Which of 13 crystals that contain tellurium has a density of 7.639 g/cm³, within 0.100 g/cm³? We calculate the density with r2SCAN+D3(BJ) in the unnamed plane-wave code, one candidate at a time. Here is the mean atomic mass of each candidate. These values are already known.

```
candidate  structure  mean atomic mass (u)
Zr4Te5S3          Cm                  91.6
ZnBeTeSe        Pmm2                  70.2
Te2C            R-3c                  89.1
ZnBeTeSe        Ima2                  70.2
Hf4Te5S3          Cm                 120.7
Hf2TeS3        P-3m1                  96.8
Te2H3C4NO        P-1                  30.6
Sn4TeS7         P3m1                  68.9
ZrSnTe4         P2/m                 120.1
Ti4Te5S3          Cm                  77.1
ZnBeTeSe       I-4m2                  70.2
HfTe2      CdI2 type                 144.6
ZnBeTeSe      P222_1                  70.2
```

Earlier results for crystals that contain tellurium show that those with a higher mean atomic mass mostly have a higher density. We use this to guide the choice.

Our first calculation is for ZnBeTeSe (I-4m2). It gives 5.235 g/cm³. We are below the target. So we look for a higher mean atomic mass. HfTe2, at 144.6 u, gives 7.792 g/cm³. We are above the target. So we look for a lower mean atomic mass. ZrSnTe4, at 120.1 u, gives 6.164 g/cm³. This is too low, so we go to a crystal with a higher mean atomic mass. That is Hf4Te5S3, with 120.7 u. Its result is 7.109 g/cm³. So far the results point to a window. The wanted crystal should have its mean atomic mass between 120.7 u and 144.6 u. That follows from the data and from the rule we searched by. But no untried candidate sits in that window, so the search closes empty. Closest so far: HfTe2, with 7.792 g/cm³.